**Locating a wanted degree of spin polarisation near the Fermi level among crystals that contain tantalum**

One candidate at a time, r2SCAN calculations in VASP 6.6.1 give the degree of spin polarisation near the Fermi level of 12 crystals that contain tantalum, with the aim of reaching 85.2 % within 3.0 %. The calculations start from structures that had been relaxed beforehand with PBE. The mean atomic mass of each candidate is already known and is listed below.

```
candidate            mean atomic mass (u)
TaNbCo4 (F-43m)                      84.9
TiTaO4 (I-4m2)                       48.8
Ba2TaFeO6 (P4/mmm)                   60.7
TaRuO4 (Cmmm)                        57.7
TaFePb2Se6 (Fm-3m)                  112.5
TaCo2 (cubic Laves)                  99.6
TaCo4W (F-43m)                      100.1
Ba2TaRuO6 (Fm-3m)                    65.3
TaCrN2 (Pmm2)                        65.2
TaMnP2 (P-3m1)                       74.5
TaV2MoSe6 (R3)                       85.3
Ba2TaRuO6 (P4/mmm)                   65.3
```

Since earlier results for crystals that contain tantalum show that those with a higher mean atomic mass mostly have a lower degree of spin polarisation near the Fermi level, the mean atomic mass of each candidate offered a guide to where its degree of spin polarisation near the Fermi level would lie.

Ba2TaFeO6 is calculated first. Its degree of spin polarisation near the Fermi level is 67.7 %. This is too low, so a crystal with a lower mean atomic mass is next: TiTaO4, whose mean atomic mass is 48.8 u. It gives 85.2 %. The crystal therefore meets the condition, and no further candidates need to be checked.